Question: at which pressure does the density of Na3SbO3 (I-43m) reach 4.15 g/cm³, within 0.03 g/cm³? Answered with PBE calculations in VASP. Calculations can be done at 0, 3, 6 and 9 GPa only.

Run 1 at 3 GPa yields 3.80 g/cm³. So far the result is too low. Because pressure raises the density, the search moves to 6 GPa. The result there is 3.99 g/cm³. From a linear estimate, the target lies at about 8.5 GPa. Running the nearest setting, 9 GPa: 4.16 g/cm³. This is within the tolerance, so the search ends.